Selecting one of the crystals that contain lanthanum by its maximum zone-centre phonon frequency without LO shift

Among 12 crystals that contain lanthanum, the aim is to find one whose maximum zone-centre phonon frequency without LO shift is 723.31 cm⁻¹, within 20.00 cm⁻¹. Each candidate is calculated in turn with SevenNet-0 using SevenNet. The mean atomic mass of each candidate is already known and is listed below:

```
candidate     structure  mean atomic mass (u)
LaLuO3             P3m1                    72
LaAg2SbSe2O2       P4mm                    83
La2HfCuS6         Fm-3m                    71
LaCe2O3           P-3m1                    78
LaLu2SbO6           R32                    71
LaTiAl2O6        P4/mmm                    34
LaLuAl2O6          Imm2                    46
La3NbO7            Cmmm                    57
LaTaSn2O6          Pmm2                    65
LaYZnO4            I4mm                    51
LiLaTe2O8           I-4                    44
CsLaCl4            R-3m                    69
```

Earlier results for crystals that contain lanthanum show that those with a higher mean atomic mass mostly have a lower maximum zone-centre phonon frequency without LO shift. This guides the choice of the next candidate.

The search starts with LaAg2SbSe2O2, whose maximum zone-centre phonon frequency without LO shift comes out as 399.64 cm⁻¹. The result is below the target. The next candidate, La3NbO7, has a lower mean atomic mass of 57 u and gives 637.43 cm⁻¹. A linear estimate places the target at a mean atomic mass of about 48 u. The nearest candidate still available is LaLuAl2O6, with 46 u, and its result is 725.91 cm⁻¹. With this result the target is met, and the search among the crystals is complete.